## Screening crystals that contain nitrogen for a target density

Among 13 crystals that contain nitrogen, a crystal with a density of 4.638 g/cm³, within 0.400 g/cm³, is sought. The candidates are calculated individually with MACE-MPA-0 in MACE.

For all candidates, the mean atomic mass is available in advance, as follows.

\begin{tabular}{lr}
\hline
candidate & mean atomic mass (u) \\
\hline
Zr5WN6 (C2/m) & 60 \\
In3P2N (P3m1) & 70 \\
Ta2CN (Imm2) & 97 \\
In3AsN2 (I-4m2) & 75 \\
TiMo3C3N (P3m1) & 48 \\
ScAlN2 (P4/mmm) & 25 \\
SiGe2CN4O2 (P1) & 27 \\
Sc2N (I4\_1/amd) & 35 \\
Hf4CN3 (Pmmm) & 96 \\
TaNbN2 (Pm) & 75 \\
Sc3AlGaN5 (Imm2) & 30 \\
Mg3SiGe2P3N3 (P31m) & 32 \\
ZrVMoN3 (I4mm) & 47 \\
\hline
\end{tabular}

For crystals that contain nitrogen, previous results indicate that the density is mostly higher where the mean atomic mass is higher. The choice of candidates is guided accordingly. ZrVMoN3 is calculated first. Its density is 7.199 g/cm³. Being too high, the last result points to a lower mean atomic mass. Sc3AlGaN5, with 30 u, is calculated next and gives 4.740 g/cm³. With this result inside the tolerance, the crystal is identified and the search stops.